Share of Ti replaced by Ni needed to reach a target volume per atom in Ti (fcc)

We look for the share of Ti replaced by Ni at which the volume per atom of Ti (fcc) equals 15.8 Å³, allowing a tolerance of 0.4 Å³. The answer comes from calculations with PBEsol in GPAW. The data set covers the settings 0, 25, 50, 75 and 100 % and no others.

A first calculation at 100 % yields 10.4 Å³. Run one used an extreme setting and fell short of the target. With only one direction left to try, 75 % came next and gave 11.3 Å³. Since the last step helped but fell short, we move further, to 50 %, where the value is 13.1 Å³. The direction was right but the step too short. A run further on, at 25 %, gives 14.6 Å³. From the last two runs, a linear estimate places the target at roughly 5 %. The next run is at 0 %, the closest available setting, and yields 16.6 Å³. The search ends without a match. Settings 0 % and 25 % sit next to each other and their results enclose 15.8 Å³, yet both fall outside the tolerance. The best available choice is 0 %, giving 16.6 Å³, and a straight line between the two results would reach the target near 10 %.